# A target band gap among crystals of three elements

I searched 10 crystals of three elements for a band gap of 5.5 eV, allowing 0.2 eV either way, calculating one candidate at a time with mBJ in VASP. All structures come from an earlier relaxation with PBEsol, and I used them as they were. For all candidates the mean atomic mass was known beforehand, as listed here.

```json
[
  {"candidate": "Zn2TeSe", "structure": "P-4m2", "mean atomic mass (u)": 84.3},
  {"candidate": "Sc3GaN4", "structure": "P-6m2", "mean atomic mass (u)": 32.6},
  {"candidate": "TaRhO4", "structure": "I4_1md", "mean atomic mass (u)": 58.0},
  {"candidate": "Sn4SeS7", "structure": "R3m", "mean atomic mass (u)": 64.9},
  {"candidate": "NaAlH4", "structure": "P4_2/nmc", "mean atomic mass (u)": 9.0},
  {"candidate": "Mg2GeO4", "structure": "spinel", "mean atomic mass (u)": 26.5},
  {"candidate": "Ga3AlAs4", "structure": "P-43m", "mean atomic mass (u)": 67.0},
  {"candidate": "HfSiO4", "structure": "I4_1/amd", "mean atomic mass (u)": 45.1},
  {"candidate": "GeTeO4", "structure": "Cmmm", "mean atomic mass (u)": 44.0},
  {"candidate": "TeSO6", "structure": "R-3", "mean atomic mass (u)": 32.0}
]
```

In my earlier results for crystals of three elements, those with a higher mean atomic mass mostly have a smaller band gap. I used this to guide the choice, but only within crystals of three elements.

For the first candidate, TeSO6, I obtained 2.5 eV.

The result was below the target, so the next run was NaAlH4, with its lower mean atomic mass of 9.0 u. It gave 6.4 eV.

That is too high, so I moved to a crystal with a higher mean atomic mass: Mg2GeO4, at 26.5 u. It gave 5.5 eV.

With this result within the tolerance, the search is over after three runs, and this is the crystal I was after.